To find a crystal among 9 crystals that contain molybdenum with a minimum direct gap of 1.2 eV to within 0.1 eV, sequential PBEsol calculations were carried out in CP2K. The calculations were carried out on structures relaxed with r2SCAN+rVV10.

Each candidate is listed below together with its known mean atomic mass.

| candidate | structure | mean atomic mass (u) |
|---|---|---|
| WMoSeS3 | Pm | 76 |
| W3MoO8 | P-6m2 | 65 |
| WMo3Se8 | Pmm2 | 92 |
| Hg2MoO4 | C2/c | 80 |
| WMo3Te8 | Pmm2 | 124 |
| WMo3S8 | Pmm2 | 61 |
| W3MoS8 | P-6m2 | 75 |
| WMoO6 | Pm | 47 |
| WMo3O8 | Pmm2 | 50 |

Among crystals that contain molybdenum, a higher mean atomic mass had mostly gone with a smaller minimum direct gap in earlier results, and this was used to select the next candidate.

First, 0.8 eV was obtained for WMo3Te8. To raise the result, we selected WMo3Se8, whose mean atomic mass of 92 u was lower, and obtained 1.2 eV. The search among crystals ended here, as this candidate matched the target within the tolerance.